Which of 11 films with (11-20) faces has an ionisation energy of 6.755 eV, within 0.100 eV? Each candidate is calculated in turn. The calculations use PBE in SIESTA. Earlier calculations supply the band gap. The table gives it for every candidate.

| candidate | crystal structure | film | band gap (eV) |
|---|---|---|---|
| MgHg4S5(11-20) | R3m | 6.3 Å | 1.48 |
| MgSiN2(11-20) | P3m1 | 4.7 Å | 1.46 |
| GaInSe3(11-20) | R3c | 13.6 Å | 0.55 |
| Li2TaNbO6(11-20) | R-3 | 10.4 Å | 3.14 |
| Al2InP3(11-20) | P3m1 | 4.0 Å | 2.21 |
| SrAl2Si2(11-20) | P-3m1 | 8.4 Å | 0.47 |
| GaInN2(11-20) | – | 7 Å, Ga at the surface | 0.99 |
| YScN2(11-20) | – | 8 Å, Sc at the surface | 1.38 |
| Ge2Sn(11-20) | P-3m1 | 8.6 Å, H-capped | 0.63 |
| CdZnS2(11-20) | R3m | 11.8 Å | 1.98 |
| MgBe3O4(11-20) | P3m1 | 4.3 Å | 3.90 |

The candidates are films with (11-20) faces. For such films with (11-20) faces, earlier results link a larger band gap with a higher ionisation energy in most cases. The choice relies on this link. CdZnS2(11-20) is calculated first. Its ionisation energy is 5.942 eV. The result is too low. Next comes Li2TaNbO6(11-20), with a larger band gap of 3.14 eV. Its value is 6.719 eV. It matches the target of 6.755 eV. The search stops after two runs.